Using SevenNet with SevenNet-0, I looked for the biaxial strain in the (0001) plane at which the minimum optical phonon frequency of ScAlO3 (R3c) came to 213.2 cm⁻¹, allowing a deviation of 1.0 cm⁻¹. The set of settings open to calculation was -1.5, 0, +1.5 and +3 %, and nothing else.

The first run, at 0 %, gave 227.4 cm⁻¹.

The value was above the target, but a single run gave no direction, so I tried −1.5 % as well. That gave 234.9 cm⁻¹.

A straight line through the last two runs reached the target at about +2.8 %. The nearest available setting was +3 %, which gave 213.8 cm⁻¹.

With that run inside the tolerance, the search was complete after three runs.

For reference, these were all the runs, in the order they were done:

| strain (%) | min. optical phonon at Γ (cm⁻¹) |
|---|---|
| 0 | 227.4 |
| −1.5 | 234.9 |
| 3 | 213.8 |